## Data on Si4Ge5Sn2C (Cm): pressure and the resulting volume per atom

The volume per atom of Si4Ge5Sn2C (Cm) is to be brought to 20.4 Å³, within 0.1 Å³, by adjusting the pressure. Each setting is calculated with PET-MAD-S 1.6 using UPET. Calculations are available only at the following settings: 0, 2, 4 and 6 GPa.

The first setting tried is 0 GPa, and the value there is 21.3 Å³.

It is known that pressure lowers the volume per atom. With the current value too high, the next run therefore uses 4 GPa and returns 20.4 Å³.

The result agrees with the target of 20.4 Å³ within the tolerance, so the search stops here.